Objective: a density of 9.09 g/cm³ ± 0.02 g/cm³ for NbMoN2 (P-3m1), reached by adjusting the pressure. Method: PET-OMAD-S, run in UPET. Calculations are restricted to the settings 0, 5, 10 and 15 GPa.

The first run, at 0 GPa, gives 8.83 g/cm³. The result so far is too low, and pressure raises the density. On that basis the search continues with 5 GPa, which returns 8.96 g/cm³. The last two runs, joined by a straight line, point to roughly 10.0 GPa. Run at 10 GPa: 9.09 g/cm³. This is within tolerance of the target, and the search ends.

The runs described above are listed below in the order in which they were carried out.

```
pressure (GPa)	density (g/cm³)
0	8.83
5	8.96
10	9.09
```